Among 14 films that contain germanium, we look for one whose ionisation energy is 5.3 eV, allowing 0.1 eV. Each candidate's ionisation energy is calculated in turn using PBEsol in VASP.

Earlier calculations provide the band gap for each of the candidates, which we collect in the table below.

\begin{tabular}{lrrr}
\hline
candidate & crystal structure & film & band gap (eV) \\
\hline
Al2SiGeO7(010) & Cm & 3.9 Å & 1.2 \\
GeSnTe2(11-20) & R3m & 4.3 Å & 0.5 \\
SrGeTeO6(11-20) & P312 & 5.1 Å & 1.9 \\
SiGe2Pb(11-20) & P3m1 & 4.2 Å & 0.4 \\
GeTe(11-20) & R3m & 4.2 Å & 0.4 \\
Al2Ga2GeO8(001) & C2/m & 15.2 Å & 1.4 \\
BeGeAs2(11-20) & R3m & 3.8 Å & 0.9 \\
Ge2SnTe2Se(11-20) & P3m1 & 8.3 Å & 0.6 \\
GeSnTeS(11-20) & R3m & 8.3 Å & 0.7 \\
SiGe3(11-20) & P3m1 & 7.9 Å, H-capped & 1.4 \\
GeSnO4(100) & Cmmm & 12.9 Å & 0.8 \\
GeO2(001) & P4\_12\_12 & 7.2 Å & 2.2 \\
Si5Ge(11-20) & P3m1 & 7.7 Å, H-capped & 1.1 \\
Ge3TeSeS(010) & Cm & 7.9 Å & 0.7 \\
\hline
\end{tabular}

To decide which candidate to try, we rely on earlier results for films that contain germanium, in which those with a larger band gap mostly also have a higher ionisation energy.

1. For the first candidate, Ge2SnTe2Se(11-20), the calculation gives 4.7 eV.
2. As this falls short, the next choice is BeGeAs2(11-20), whose band gap of 0.9 eV is larger, and its result is 5.3 eV.

This is the crystal we were looking for, so the search ends here after two runs.